Sought here is the biaxial strain in the (0001) plane at which InAs (wurtzite) attains a mean nearest-neighbour distance of 2.635 Å, within 0.003 Å, as calculated with LDA in SIESTA. At present, runs can be set up at -3, -1.5, 0 and +1.5 % only.

The first run, at −1.5 %, gives 2.599 Å. It is known that stretching a crystal usually moves its atoms apart. As the current value is too low, the next setting is 0 %, and it gives 2.621 Å.

Drawing a straight line through the last two results puts the target near +1.0 %, so the next run is at +1.5 %. It gives 2.635 Å. Since the result falls within the tolerance of the target, the search ends.